### Screening crystals of three elements for a given phonon-limited resistivity at 300 K

Using the unnamed code with PBEsol, we calculate the phonon-limited resistivity at 300 K of 14 crystals of three elements one at a time, until one reaches 6.8 μΩ cm within 1.0 μΩ cm.

The following table gives the Drude plasma energy for each candidate, as obtained in earlier calculations.

\begin{tabular}{lrr}
\hline
candidate & structure & Drude plasma energy (eV) \\
\hline
Pd4SiGe & P4/mmm & 6.68 \\
Hf2AlCu & P4/mmm & 4.23 \\
Hf2InC & R3m & 3.91 \\
LaNi2P2 & I4/mmm & 4.02 \\
NbMoN2 & Pmm2 & 4.99 \\
La3ZrO & Pm-3m & 4.15 \\
Y3Mg2Al & P-3m1 & 3.02 \\
ZrTiSi4 & Amm2 & 2.92 \\
TiWGe & I4mm & 3.35 \\
AlCuIr & P3m1 & 5.61 \\
Al3AuRu2 & P4/mmm & 5.18 \\
WMoC & I-4m2 & 4.75 \\
TaAl2Ru3 & P4/mmm & 4.90 \\
LaRuSi3 & I4mm & 4.21 \\
\hline
\end{tabular}

For crystals of three elements, earlier results suggest a simple trend: the Drude plasma energy and the phonon-limited resistivity at 300 K tend to move in opposite directions, so a higher Drude plasma energy mostly means a lower phonon-limited resistivity at 300 K. We let this trend guide the search.

For ZrTiSi4, the first crystal we calculate, the phonon-limited resistivity at 300 K is 20.1 μΩ cm.

That lies above the target, so we look for a higher Drude plasma energy. The choice is Hf2InC, whose Drude plasma energy is 3.91 eV, and the result is 12.3 μΩ cm.

From a linear estimate based on the last two runs, the target should lie at a Drude plasma energy near 4.61 eV. The closest candidate left is WMoC, with 4.75 eV. Its result is 21.6 μΩ cm.

The result for WMoC moved away from the target, against the rule of thumb, so the Drude plasma energy is not all that counts. We continue the search. Since the value is too high, the next candidate should have a higher Drude plasma energy. We take AlCuIr, with 5.61 eV, which gives 17.6 μΩ cm.

We are above the target, and a crystal with a higher Drude plasma energy comes next: Pd4SiGe, at 6.68 eV. Its result is 7.1 μΩ cm.

Since this falls within the tolerance, this crystal is the answer, found after five runs.